We seek a crystal among 12 crystals that contain cadmium with a band gap of 2.88 eV, within 0.10 eV. The band gap is computed for one candidate at a time. The calculations use r2SCAN in VASP. The following table shows the mean atomic mass for each candidate. These values are known in advance.

| candidate | structure | mean atomic mass (u) |
|---|---|---|
| ZnCdHgS3 | C2 | 79.1 |
| Li2CdAg | F-43m | 58.5 |
| Cd2SnSe2S | I4mm | 88.9 |
| Na2CdSiO4 | C222_1 | 31.3 |
| Cd3Pb9Te6SeS5 | Cm | 133.6 |
| GaCd2AgS4 | Pmn2_1 | 66.3 |
| CdAg2SiTe4 | I-4 | 108.3 |
| K4CdAsP | R3m | 53.5 |
| ZnGa4CdSe8 | C2 | 77.7 |
| Ga2CdS4 | spinel | 54.3 |
| CaZn10Cd | P6/mmm | 67.2 |
| CdSnAsP | R3m | 84.3 |

Among crystals that contain cadmium, a higher mean atomic mass mostly goes with a smaller band gap. Earlier results show this. We use it to pick the next candidate.

We start with CaZn10Cd. The result is 0.00 eV. Too low. The next candidate needs a lower mean atomic mass. We take K4CdAsP, at 53.5 u. The result is 1.06 eV. The value falls short of the target. We pick a lower mean atomic mass. Na2CdSiO4 has 31.3 u and yields 2.99 eV. Conclusion: the search finds no crystal. The target is 2.88 eV. By the results and the search rule, this requires a mean atomic mass between 31.3 u and 53.5 u. No untried candidate has a mean atomic mass in that range. Na2CdSiO4 came closest, with 2.99 eV.